The question addressed here is the strain along [001] under uniaxial stress needed for the volume per atom of Al2NiRu (P4mm) to reach 12.95 Å³ within 0.01 Å³. It is answered by PBE calculations run in VASP 6.6.1. Calculations are available only at 0, +0.5, +1 and +1.5 %.

A first calculation at +1.5 % yields 12.98 Å³.

So far the value is too high. It is known that stretching a crystal usually gives it more volume. The next run accordingly used +0.5 % and obtained 12.92 Å³.

A straight line through the previous two results crosses the target at about +1.00 %. Taking the nearest available setting, +1 %, yields 12.95 Å³.

The value falls within the tolerance, which ends the search after three runs.